We look for the biaxial strain in the (010) plane that brings the mean nearest-neighbour distance of Li2NiW2O8 (P-1) to 1.9163 Å, to within 0.0010 Å, with PET-OMat-S calculations run in UPET 0.3.1. Calculations are limited to the settings -1, 0, +1 and +2 %.

A first calculation at 0 % yields 1.9082 Å. The value so far is too low. Since stretching a crystal usually moves its atoms apart, the next setting is +2 %, which gives 1.9196 Å. A straight line through the last two runs reaches the target near +1.4 %. The nearest available setting is +1 %, which gives 1.9139 Å. No setting reaches the target 1.9163 Å within the tolerance. The target lies between the results for the neighbouring settings +1 % and +2 %, and the closer one is +1 % with 1.9139 Å. Linear interpolation puts the target at about +1.4 %.